The question here is which biaxial strain in the (0001) plane brings the strain normal to the plane of TiO (P-62m) to -0.945 %, within 0.100 %. I ran r2SCAN in the unnamed code to find it. The available runs cover -1.5, -0.75, +0.75 and +1.5 % and nothing in between.

My first calculation is at -0.75 %. It gives 0.483 %.

With the value too high, I used what is known from physics: a crystal that is stretched in a plane usually gets thinner across it. That pointed me to +1.5 %, and the run gave -0.953 %. This lies close enough to the target of -0.945 %, and I stopped after two runs.